Which of 11 crystals of four elements has a band gap on the k-point mesh of 2.2 eV, within 0.1 eV? The band gap on the k-point mesh was calculated with PBE+U in VASP 6.6.1, one candidate at a time. Zero stands for any gap under 0.1 eV.

Previous calculations already provide the formation energy for all candidates. They are collected in the table.

\begin{tabular}{lrr}
\hline
candidate & structure & formation energy (eV/atom) \\
\hline
VAgGeO5 & C2/c & -1.783 \\
KMgNiF6 & Imma & -2.850 \\
LiMn2PbF9 & C2/c & -2.824 \\
LiCrAgF6 & P-31c & -2.482 \\
VFe2As3O12 & Cmm2 & -1.773 \\
Co2Cu3Ag8O10 & Cm & -0.613 \\
V2Ni2Au2O11 & C2/m & -1.264 \\
Ca2MgMn2O7 & I4/mmm & -2.407 \\
Li4TiNi3O8 & C2/m & -2.012 \\
EuTmNiAs2 & P6\_3mc & -1.077 \\
NaLi3Mn2F12 & P-3 & -2.878 \\
\hline
\end{tabular}

Among crystals of four elements, a higher formation energy has mostly gone with a smaller band gap on the k-point mesh in earlier results, and the search uses this. The first candidate is LiMn2PbF9, whose band gap on the k-point mesh comes out at 1.0 eV. Since the value is too low, the next candidate should have a lower formation energy. That is NaLi3Mn2F12, at −2.878 eV/atom, and it yields 3.1 eV. Since the value is too high, the next candidate should have a higher formation energy. That is KMgNiF6, at −2.850 eV/atom, and it yields 2.2 eV. The search is finished: this is the crystal that was sought, found after three runs.